This workflow searches 11 crystals of space group Imm2 that contain tin for a maximum zone-centre phonon frequency without LO shift of 425.6 cm⁻¹, accepting results within 20.0 cm⁻¹. Each candidate is calculated in turn with SevenNet-0 in SevenNet. The candidates and their bulk modulus, as found in earlier calculations, are as follows.

```
candidate   bulk modulus (GPa)
Si4Ge3Sn3                   57
Si2Ge3Sn                    56
BaRu2SnO6                  111
SiSn                        54
Ti2NbSnO8                  185
Si3Ge5Sn2                   54
Si7Sn3                      65
HfSiGeSnO8                 218
CuAuSn2                     73
SnPb2Te2Se                  34
NaLaSn2O6                  134
```

In earlier results for crystals of space group Imm2 that contain tin, crystals whose bulk modulus is higher mostly have a maximum zone-centre phonon frequency without LO shift that is higher as well. This trend steers the search. The search starts with HfSiGeSnO8. Its maximum zone-centre phonon frequency without LO shift comes out at 828.5 cm⁻¹. Too high. The next choice is BaRu2SnO6, whose bulk modulus of 111 GPa is lower, and it yields 596.1 cm⁻¹. The result lies above the target. We therefore move to a lower bulk modulus and try Si7Sn3 (65 GPa), which gives 421.9 cm⁻¹. The value is close enough to 425.6 cm⁻¹, so this is the crystal required.